Finding the crystal among point defects in crystals that contain silicon with the wanted substitution energy

Which of these 13 point defects in crystals that contain silicon has a substitution energy of -0.459 eV, within 0.100 eV? We calculate the substitution energy one candidate at a time with PBEsol in VASP.

We already have the change in volume per atom for all candidates from earlier work, as follows.

```
candidate   crystal structure                                                                defect  change in volume (%)
HfCo2Si2               I4/mmm                                            As-doped, cell of 25 atoms                  0.68
SiGe                     Imm2                                            In-doped, cell of 30 atoms                  1.90
CaSi2                    R-3m  Ge-doped, −1.2% biaxial strain in the (0001) plane, cell of 48 atoms                  0.03
GaNi6Si                P4/mmm                                            Pt-doped, cell of 32 atoms                  1.71
SiAs2                    Pa-3                                            Te-doped, cell of 24 atoms                  2.35
Si3Ge3SnC                Pmm2                                            Ga-doped, cell of 32 atoms                 -2.24
Si9Ge                     I-4                                             P-doped, cell of 30 atoms                 -0.91
SiCO4                  I4_1md                                             P-doped, cell of 24 atoms                  3.03
CoNiSi4                  Pmmn                                            Cu-doped, cell of 24 atoms                  1.81
Ta6SiGe                  Pm-3                                            Al-doped, cell of 32 atoms                  0.59
NbPt4MoSi6                 Pm                                            Pd-doped, cell of 24 atoms                 -0.12
Al2SiO5                   P-1                                             V-doped, cell of 32 atoms                  1.88
Si7Ge                      R3  As-doped, −1.5% biaxial strain in the (0001) plane, cell of 32 atoms                  0.23
```

We lean on earlier results for point defects in crystals that contain silicon, in which a larger change in volume per atom mostly goes together with a higher substitution energy.

First up is V-doped Al2SiO5, with a substitution energy of 2.421 eV. To bring the value down to the target, we chose a crystal with a smaller change in volume per atom, namely Pd-doped NbPt4MoSi6 at -0.12 %. The result is 0.350 eV. A straight line through the last two results puts the target at a change in volume per atom of about -0.90 %. Of the candidates left, P-doped Si9Ge comes closest, with -0.91 %, and it gives 0.146 eV. The result is above the target, so the next pick has a smaller change in volume per atom. That is Ga-doped Si3Ge3SnC, with -2.24 %, and it gives -0.752 eV. The search ends here without a match. Going by the results so far and the rule that guided the search, the crystal we want should have a change in volume per atom between -2.24 % and -0.91 %, but none of the untried candidates falls in that range. The closest result came from Ga-doped Si3Ge3SnC, at -0.752 eV.